Goal: find the thickness of a film with (001) faces at which the minimum direct gap of KSbS2 (C2/c) reaches 2.12 eV, within 0.01 eV. Calculations with HSE06@PBE in GPAW. Before this step, each structure was relaxed with PBE. The available settings are 5.9, 8.9, 11.9 and 14.8 Å, and no others can be run.

Run 1: 8.9 Å, result 2.17 eV.

Above target. One run does not show which way to go, so 11.9 Å is tried next: 2.16 eV.

The step went the right way but too little. At 14.8 Å the result is 2.12 eV.

This result is close enough to 2.12 eV, and the search ends.

The table below lists every run from this entry in order of execution.

| thickness (Å) | minimum direct gap (eV) |
|---|---|
| 8.9 | 2.17 |
| 11.9 | 2.16 |
| 14.8 | 2.12 |